In this example we search 13 crystals that contain lutetium for one with a mean nearest-neighbour distance of 1.7729 Å, within 0.0400 Å. Each candidate's mean nearest-neighbour distance is calculated in turn with WC in SIESTA. We can make use of the mean atomic mass, which is known for every candidate and given in this table.

| candidate | mean atomic mass (u) |
|---|---|
| LuTaO4 (Cmmm) | 69.99 |
| LuMg (CsCl type) | 99.64 |
| LuF3 (ReO3 type) | 57.99 |
| Lu2ScAlO6 (R3) | 51.79 |
| LuScO3 (I4/mcm) | 53.58 |
| Rb2LiLuCl6 (R-3m) | 56.55 |
| LuTaO4 (P-4m2) | 69.99 |
| K2LiLuCl6 (R-3m) | 47.28 |
| LuScBiSb (R3m) | 137.67 |
| LaLu2ScO6 (P3m1) | 62.98 |
| LuScV2O8 (I-4m2) | 37.48 |
| LuAl2 (cubic Laves) | 76.31 |
| LuTaO4 (P2/c) | 69.99 |

For crystals that contain lutetium, earlier results suggest that the mean nearest-neighbour distance is mostly larger where the mean atomic mass is higher. This is our guide in choosing the next candidate. The search starts with LaLu2ScO6, for which we obtain 2.2148 Å. We are above the target, so we go to LuScV2O8, whose mean atomic mass is lower at 37.48 u. This gives 1.7890 Å. That falls within the tolerance, so the search among the crystals is complete.